# Matching a target mean nearest-neighbour distance within crystals that contain nickel

Which of these 11 crystals that contain nickel has a mean nearest-neighbour distance of 1.9896 Å, within 0.0200 Å? I calculate the mean nearest-neighbour distance one candidate at a time, with r2SCAN in the unnamed plane-wave code.

The mean atomic mass is known in advance for all candidates:

| candidate | mean atomic mass (u) |
|---|---|
| Al4Ni11Cu (Pm-3m) | 51.1 |
| Ni2SiGe (Pmc2_1) | 54.5 |
| NiAu5Sn6 (R-3) | 146.3 |
| Zn2NiO3 (P-3m1) | 39.6 |
| CoNiSi2 (P4/mmm) | 43.4 |
| CoNiO2 (R-3m) | 37.4 |
| Ti2NiCu (P2_1/m) | 54.5 |
| Co2Ni2Si7Ge (Fmm2) | 42.0 |
| Mn4Co3Ni (P4/mmm) | 56.9 |
| Ni2SnBi (P-6m2) | 111.3 |
| Ta3NiSi4 (Pm) | 89.2 |

For crystals that contain nickel, I know from earlier results that the mean nearest-neighbour distance is mostly larger when the mean atomic mass is higher. I pick candidates accordingly. I start with Ti2NiCu. Its mean nearest-neighbour distance comes out at 2.5140 Å. The result is above the target, so the next pick has a lower mean atomic mass. That is CoNiO2, with 37.4 u, and it gives 1.8289 Å. Linear estimate: the target lies near a mean atomic mass of 41.4 u. The closest remaining candidate is Co2Ni2Si7Ge (42.0 u), which gives 2.3004 Å. That is above the target. Next is Zn2NiO3, with a lower mean atomic mass of 39.6 u. Result: 2.1134 Å. I found no match. From the results so far and the rule behind the search, the crystal I want should have a mean atomic mass between 37.4 u and 39.6 u, but none of the untried candidates falls in that range. The closest was Zn2NiO3, at 2.1134 Å.